Which of 8 crystals that contain potassium has a band gap of 1.6 eV, within 0.1 eV, is determined with HSE06@PBE in GPAW 26.7.0, the band gap being calculated for one candidate at a time. Prior to these calculations, the structures had been relaxed with PBEsol. The mean atomic mass of each candidate is already known and is listed below.

| candidate | structure | mean atomic mass (u) |
|---|---|---|
| KMgAs | P6_3mc | 46 |
| KSeCN | Pbcm | 36 |
| KSr2AsI2 | P-6m2 | 91 |
| KLiSe2 | P6_3/mmc | 51 |
| KNbO3 | P4mm | 36 |
| KBeSb | P6_3mc | 57 |
| K2PdF6 | Fm-3m | 33 |
| K4Li4Se3S | I4mm | 38 |

For crystals that contain potassium, a higher mean atomic mass has mostly been found together with a smaller band gap. The next candidate is chosen on this basis. The first candidate is KNbO3, for which a band gap of 3.5 eV is obtained. Since the target has been exceeded, KLiSe2 is chosen for its higher mean atomic mass of 51 u, and it gives 1.6 eV. With this result, the search is concluded. This crystal meets the target.